At what biaxial strain in the (0001) plane does the mean nearest-neighbour distance of TiMoTe2Se2 (P-6m2) come to 2.6488 Å, within 0.0008 Å? Calculations with PBE+D3(BJ) in VASP provide the answer. Only a fixed set of settings could be run, namely -1.6, -0.8, 0, +0.8 and +1.6 %.

I began at 0 %, which gave 2.6472 Å. The last result was too low, and because stretching a crystal usually moves its atoms apart, the following run used +1.6 %. It returned 2.6560 Å. The results at 0 % and +1.6 % enclose the target. A run at +0.8 %, between them, gave 2.6513 Å. The search ended without a match. The target of 2.6488 Å falls between the results for the neighbouring settings 0 % and +0.8 %, but both lie outside the tolerance. I report 0 % as the closest, at 2.6472 Å, and linear interpolation places the target near +0.31 %.

I list the runs here in the order in which they were performed.

```
strain (%),mean nearest-neighbour distance (Å)
0,2.6472
1.6,2.6560
0.8,2.6513
```